### Search over biaxial strain in the (11-20) plane for a chosen volume per atom of HfMo2N3 (P6_3/mmc)

The question is which biaxial strain in the (11-20) plane brings the volume per atom of HfMo2N3 (P6_3/mmc) to 11.081 Å³, within 0.020 Å³. Each run uses PET-OMat-S in UPET. Available settings for runs: 0, +1, +2 and +3 %, and none in between.

The first run, at +1 %, gives 10.797 Å³. Because stretching a crystal usually gives it more volume, a value that is too low points to +2 %. That setting gives 10.934 Å³.

The last two runs, joined by a straight line, point to about +3.1 %. +3 % is the closest available and gives 11.091 Å³. That is close enough to 11.081 Å³, within tolerance, so no further run is made.